The goal here is to find, among 12 films with (110) faces that contain oxygen, a crystal with an ionisation energy of 7.8 eV, within 0.1 eV. Each candidate is calculated separately with PBE in GPAW 26.7.0. We start from the mean nearest-neighbour distance of each candidate, which earlier calculations have already provided:

```
candidate,crystal structure,film,mean nearest-neighbour distance (Å)
MgZnO2(110),P4/mmm,8.6 Å,2.1321
TaAlO4(110),C2/m,10.9 Å,1.8603
NbNO(110),I4_1md,8.4 Å,1.8762
HfSnO4(110),I4_1md,9.7 Å,2.0313
BaSrO2(110),P4/mmm,8.2 Å,2.6021
Ge6P2N4O3(110),–,"9 Å, P at the surface",1.8606
TiO2(110),I4_1/amd,6.7 Å,1.8588
CdPdO2(110),Pmna,7.0 Å,2.0446
Ge6Sb2N4O3(110),–,"9 Å, Sb at the surface",1.9308
SiO2(110),rutile,15.0 Å,1.7586
Ba2YTaO6(110),Fm-3m,9.0 Å,2.1644
Ge2N2O(110),–,"9 Å, N at the surface",1.7968
```

For films with (110) faces that contain oxygen, a larger mean nearest-neighbour distance has mostly gone together with a lower ionisation energy in earlier results, and this helps us decide which candidate to try.

The first candidate is NbNO(110), with an ionisation energy of 6.3 eV. That is too low. Moving to a smaller mean nearest-neighbour distance, we take SiO2(110), whose mean nearest-neighbour distance is 1.7586 Å. Its result is 7.9 eV. This result meets the tolerance, so this crystal is the one we wanted.